The question is at which pressure the lattice parameter b of HgH4C3I2N (P-1) reaches 7.71 Å, within 0.05 Å. Calculations with r2SCAN+D3(BJ) in the unnamed plane-wave code answer it. The available runs are limited to 0, 2, 4 and 8 GPa.

A first run is made at 0 GPa. The result is 8.41 Å. So far the value is too high. It is known that pressure usually shortens the lattice parameters. The search therefore moves to 2 GPa, which gives 7.90 Å. The target is not yet reached, though the step went the right way. The next run at 8 GPa gives 7.47 Å. A straight line through the last two points crosses the target at about 4.7 GPa. The run at 4 GPa, the nearest setting, gives 7.68 Å. This lies close enough to the target of 7.71 Å. The search stops after four runs.